The task is to find the share of Se replaced by P at which the Debye temperature of LaSe (rock salt) reaches 298.53 K, within 4.00 K. Calculations with PBEsol in Quantum ESPRESSO answer it. Settings are fixed in advance. They are 0, 25, 50, 75 and 100 %, and runs are possible at these only.

The opening run uses 75 %. It yields 317.51 K.

The value is above the target. One run does not show which way to go. So a second run is made at 25 %, giving 282.16 K.

The last two runs suggest, on a straight line, a setting of about 48 %. The nearest available one is 50 %. At 50 %, the value is 301.24 K.

The run at 50 % gives 301.24 K. That meets the target of 298.53 K. The search took three runs.